Here we search for a density of 8.4 g/cm³, within 0.2 g/cm³, among 14 crystals of space group P-62m. Candidates are calculated one at a time with PBE in VASP 6.6.1.

Each candidate comes with a known mean atomic mass, shown in this table.

\begin{tabular}{lr}
\hline
candidate & mean atomic mass (u) \\
\hline
YSb5Se2 & 107 \\
Al5Cu & 33 \\
Ti6Ge & 51 \\
B3N2 & 12 \\
La2O3 & 65 \\
K3BaF5 & 39 \\
Nb8N & 84 \\
Al2Cu & 39 \\
Co2W & 101 \\
In6O & 101 \\
Lu3TlSe5 & 125 \\
Mg2OsS6 & 48 \\
TiPd2Ge4 & 79 \\
Mg5Te3 & 63 \\
\hline
\end{tabular}

Earlier results tell us something useful here: among crystals of space group P-62m, the density is mostly higher when the mean atomic mass is higher. The choice of candidates follows this trend.

The first candidate is B3N2, and its density comes out as 2.3 g/cm³. Since we are below the target, we move to a higher mean atomic mass and try Nb8N, with a mean atomic mass of 84 u. This gives 8.3 g/cm³. That meets the target of 8.4 g/cm³ within the tolerance, so this is the crystal we wanted.